### Solving for pressure at a prescribed density of GaInSbP (P3m1)

Question: at which pressure does the density of GaInSbP (P3m1) reach 5.672 g/cm³, within 0.020 g/cm³? Answered by calculations with PBEsol in Quantum ESPRESSO 7.5. Runs can be made only at 0, 1.5, 3 and 6 GPa.

The first run is at 1.5 GPa and gives 5.348 g/cm³. It is known that pressure raises the density. With the value too low, the search moves to 6 GPa, which gives 5.681 g/cm³. That meets the target of 5.672 g/cm³ within the tolerance, so no further run is needed. For exactly 5.672 g/cm³, interpolation between runs points to about 5.88 GPa.